# A search over biaxial strain in the (001) plane for a target strain normal to the plane in CuBS2 (I-42d)

We want to find the biaxial strain in the (001) plane at which CuBS2 (I-42d) has a strain normal to the plane of 1.33 %, to within 0.30 %. The calculations are done with PBEsol in VASP 6.6.1. The runs can only be carried out at the following settings: -2.4, -1.2, +1.2 and +2.4 %.

The starting point is +2.4 %, with a result of −2.66 %. Known from physics: a crystal that is stretched in a plane usually gets thinner across it. With the current value too low, the search moves to +1.2 % and obtains −1.31 %.

A straight line through the last two runs reaches the target at about −1.1 %. The nearest available setting is −1.2 %, which gives 1.29 %. That is close enough to the target, and no further run is needed.

The table that follows records each run in turn, in the order of execution.

```
strain (%)  normal strain (%)
2.4                     −2.66
1.2                     −1.31
−1.2                     1.29
```